# Screening crystals that contain magnesium for one particular elastic constant C13

The task is to find, among 8 crystals that contain magnesium, one with an elastic constant C13 of 70.75 GPa, give or take 2.00 GPa. Each candidate is calculated in turn with PBE+D3(BJ) in CP2K.

The mean nearest-neighbour distance of every candidate is known from previous calculations. Here they are.

\begin{tabular}{lr}
\hline
candidate & mean nearest-neighbour distance (Å) \\
\hline
MgTl2As2 (R-3m) & 2.8225 \\
Mg2SeS (R3m) & 2.4906 \\
Mg4ZnSe5 (I4/m) & 2.6958 \\
MgSnO3 (R-3) & 2.0603 \\
MgAl2As2 (R-3m) & 2.5610 \\
SrMgF4 (P4/mmm) & 2.3062 \\
Mg4ZnO5 (I4/m) & 2.1107 \\
MgGeO3 (R-3) & 1.9177 \\
\hline
\end{tabular}

Past calculations on crystals that contain magnesium point to a trend. A larger mean nearest-neighbour distance mostly comes with a lower elastic constant C13. This guides the choice of candidates.

The search opens with SrMgF4. Its elastic constant C13 is 43.12 GPa.

That is too low, so the next candidate should have a smaller mean nearest-neighbour distance. The choice is MgGeO3, whose mean nearest-neighbour distance is 1.9177 Å. It gives 72.33 GPa.

The result falls within the tolerance. This is the crystal the search set out to find.